### Finding the biaxial strain in the (001) plane that gives LaSb (rock salt) a chosen product of resistivity and mean free path

The aim was to find the biaxial strain in the (001) plane that brings the product of resistivity and mean free path of LaSb (rock salt) to 84.66 ×10⁻¹⁶ Ω m², within 0.80 ×10⁻¹⁶ Ω m². I calculated it with PBEsol in the unnamed code. My runs can be set up at -3, -2, -1 and 0 % and nowhere else.

At 0 %, the first run gives 96.33 ×10⁻¹⁶ Ω m². At the extreme setting used first, the result was too high. I therefore turned to the remaining side and ran -1 %, which gives 92.02 ×10⁻¹⁶ Ω m². A straight line through the last two runs reaches the target at about -2.7 %. The nearest setting available is -3 %, which gives 79.36 ×10⁻¹⁶ Ω m². Drawing a straight line through the last two points puts the target at about -2.2 %. At -2 %, the closest available setting, the result is 84.24 ×10⁻¹⁶ Ω m². That result lies close enough to the target of 84.66 ×10⁻¹⁶ Ω m², and the search stops after four runs.